At what share of Pd replaced by Ni does the formation energy of CuPd2Sn (Pmmm) come to -0.0880 eV/atom, within 0.0040 eV/atom? Calculations with r2SCAN+rVV10 in the unnamed plane-wave code provide the answer. I could run the calculations only at the following settings: 0, 25, 62.5, 87.5 and 100 %.

My first calculation was made at 62.5 % and gave -0.1532 eV/atom. The result lay below the target, and with only one run the direction was unclear. A run at 0 % gave -0.3494 eV/atom. A linear estimate from the last two results puts the target near 83 %. I used the closest available setting, 87.5 %, which gave -0.0991 eV/atom. That step moved toward the target without reaching it. The next run, further on at 100 %, gave -0.0796 eV/atom. This search found no suitable setting. For the neighbouring settings 87.5 % and 100 %, the results lie on either side of -0.0880 eV/atom, each outside the tolerance. I take 100 %, at -0.0796 eV/atom, as the closest, and linear interpolation suggests about 95 %.

All of the calculations discussed above are summarised in the following table in order of execution.

| share replaced (%) | formation energy (eV/atom) |
|---|---|
| 62.5 | -0.1532 |
| 0 | -0.3494 |
| 87.5 | -0.0991 |
| 100 | -0.0796 |